The search looks among 13 crystals of space group Pm that contain tellurium for one with a lattice parameter b of 4.18 Å, to within 0.02 Å. Candidates are calculated one after the other with r2SCAN in GPAW.

The mean atomic mass of each candidate is already known and is listed below:

| candidate | mean atomic mass (u) |
|---|---|
| ZnCd2HgTe4 | 125.1 |
| Ge2BiSb3Te8 | 124.3 |
| Cd2HgTe3 | 134.7 |
| Mg2ZnCdTe2O2 | 64.2 |
| Pb2TeSe | 155.2 |
| Ge2Sn6Te2Se5S | 96.2 |
| Zn8Te3Se2S3 | 72.5 |
| Cd4TeSeS2 | 90.0 |
| ZnSnTeSe | 97.7 |
| Cd8Te5Se3 | 110.9 |
| Sn6Pb2Te2Se5S | 113.0 |
| Ge6Sn2TeSe7 | 84.6 |
| ZnCd2Te3 | 112.2 |

Among crystals of space group Pm that contain tellurium, a higher mean atomic mass has mostly gone with a larger lattice parameter b in earlier results, and the search uses this as a guide. The first candidate is Cd2HgTe3, with a lattice parameter b of 4.64 Å. To bring the value down, a crystal with a lower mean atomic mass is chosen: Ge6Sn2TeSe7, at 84.6 u. It gives 4.02 Å. A linear estimate places the target at a mean atomic mass of about 97.5 u. The nearest candidate still available is ZnSnTeSe, with 97.7 u, and its result is 4.22 Å. Joining the last two results with a straight line points to a mean atomic mass of roughly 95.1 u. Of those left, Ge2Sn6Te2Se5S, at 96.2 u, is nearest. It gives 4.09 Å. The search ended without a match. Judging by the results so far and the rule that guided the search, the wanted crystal should have a mean atomic mass between 96.2 u and 97.7 u, but none of the untried candidates falls in that range. The closest result was that of ZnSnTeSe, at 4.22 Å.